There are 11 gallium-doped crystals to choose from. We want one whose change in volume per atom is 1.04 %, within 0.10 %, and we calculate one candidate at a time with MACE-MPA-0+D3(BJ) in MACE 0.3.16. Earlier calculations provide a useful starting point. The table lists the distance to the site's neighbours of every candidate.

| candidate | crystal structure | defect | mean distance to neighbours (Å) |
|---|---|---|---|
| AlInCdO4 | R3m | Ga-doped, cell of 28 atoms | 1.97 |
| Si3GeO8 | Cmmm | Ga-doped, cell of 24 atoms | 1.94 |
| ZnCd2Te2S | P3m1 | Ga-doped, cell of 24 atoms | 2.68 |
| CdCuAgSiTe4 | I-4 | Ga-doped, cell of 40 atoms | 2.73 |
| HfS2 | CdI2 type | Ga-doped, cell of 27 atoms | 2.51 |
| SiO2 | P1 | Ga-doped, cell of 24 atoms | 1.84 |
| Mg3Zn2O5 | R-3m | Ga-doped, cell of 40 atoms | 2.06 |
| Zn2HgTe2Se | P3m1 | Ga-doped, cell of 24 atoms | 2.64 |
| Al7Sb3As4 | R3m | Ga-doped, cell of 42 atoms | 2.50 |
| C | Ia-3 | Ga-doped, cell of 32 atoms | 1.87 |
| Mg2TiSiO6 | R3 | Ga-doped, cell of 40 atoms | 1.98 |

In earlier results for gallium-doped crystals, crystals with a larger distance to the site's neighbours mostly show a smaller change in volume per atom. The choice of candidate follows this trend. The search opens with Ga-doped Al7Sb3As4, whose change in volume per atom turns out to be 0.11 %. The result falls short of the target. So we look for a smaller distance to the site's neighbours and take Ga-doped Mg3Zn2O5, with 2.06 Å. Its result is 1.04 %. That value is near enough to the target, and we stop here with this crystal.